**Target longitudinal speed of sound among crystals of space group F-43m**

This search goes through 10 crystals of space group F-43m to find a longitudinal speed of sound of 3.00 km/s within 0.20 km/s. The calculations use PBEsol in VASP, one candidate at a time.

The table below gives the mean nearest-neighbour distance of each candidate. All values come from earlier calculations.

| candidate | mean nearest-neighbour distance (Å) |
|---|---|
| LaScAl4 | 2.9250 |
| Li2GaIr | 2.5622 |
| Mg4SiSnO8 | 1.8734 |
| CsRbPdCl6 | 2.5883 |
| CsKSnCl6 | 2.7016 |
| KNaGeF6 | 1.9852 |
| CsKPdF6 | 2.1762 |
| Mg4SiPbO8 | 1.8954 |
| TiCu4Ru | 2.4892 |
| Mg4SiGeO8 | 1.8183 |

We rely on a trend found in earlier results for crystals of space group F-43m. A larger mean nearest-neighbour distance there mostly comes with a lower longitudinal speed of sound. This trend informs which candidate to try.

The search starts with Mg4SiPbO8, which gives 6.86 km/s. The result is above the target. A larger mean nearest-neighbour distance is chosen next: CsRbPdCl6, with 2.5883 Å, which gives 2.50 km/s. A linear estimate from the last two results places the target near a mean nearest-neighbour distance of 2.5088 Å. The closest remaining candidate is TiCu4Ru, at 2.4892 Å, which gives 5.38 km/s. From a straight line through the last two results, the target lies at a mean nearest-neighbour distance of about 2.5711 Å. The next candidate is Li2GaIr, with 2.5622 Å. Its result is 4.32 km/s. The search ended without a match after four runs. Based on the results so far and the search rule, the sought crystal should have a mean nearest-neighbour distance between 2.5622 Å and 2.5883 Å. None of the untried candidates falls in this range. The closest result was that of CsRbPdCl6, with 2.50 km/s.